Using PBEsol in VASP, I looked for the pressure at which the elastic constant C33 of ZrNi2Si2 (I4/mmm) equals 323.2 GPa to within 2.0 GPa. Only the following settings could be computed: 0, 2.5, 5 and 7.5 GPa.

I began with 7.5 GPa, which gives 337.2 GPa. At the edge of the available range, the first setting gives a value above the target. The search is thus restricted to one side. Setting 2.5 GPa is tried next and yields 308.4 GPa. By a straight line through the last two points, the target should lie around 5.1 GPa. At 5 GPa, the nearest setting, the result is 322.9 GPa. This falls within the tolerance, and I stopped there.